At what strain along [100] under uniaxial stress does the density of SiSnC2 (P-4m2) come to 5.51 g/cm³? A result within 0.01 g/cm³ is accepted, and each run is made with PET-MAD-S 1.6 in UPET 0.3.1. The settings at which a calculation may be performed are restricted to -1.6, -0.8, 0, +0.8 and +1.6 %.

The search is begun at 0 %, where 5.45 g/cm³ is found. It is known that stretching a crystal usually lowers its density. With the current value too low, the setting is therefore moved to −0.8 %, and 5.48 g/cm³ is obtained.

A straight-line estimate from the last two runs gives approximately −1.60 %. The nearest possible setting, −1.6 %, is taken, and a value of 5.51 g/cm³ results. The result agrees with the target within the tolerance, so the search is stopped after three runs.